The question is which biaxial strain in the (0001) plane gives AlGa3O6 (R3) a volume per atom of 10.45 Å³, with a tolerance of 0.02 Å³. Runs with GFN1-xTB in tblite 0.8.0 settle it. The setting must come from the list -1, 0, +1 and +2 %, as these are the only values at which a run is possible.

A first calculation at 0 % returns 10.33 Å³. The value so far is too low. Since stretching a crystal usually gives it more volume, the next run moves to +1 %, which gives 10.46 Å³. With this value inside the tolerance, the search stops. It takes two runs in all. Interpolating between the runs, we expect exactly 10.45 Å³ at about +0.92 %.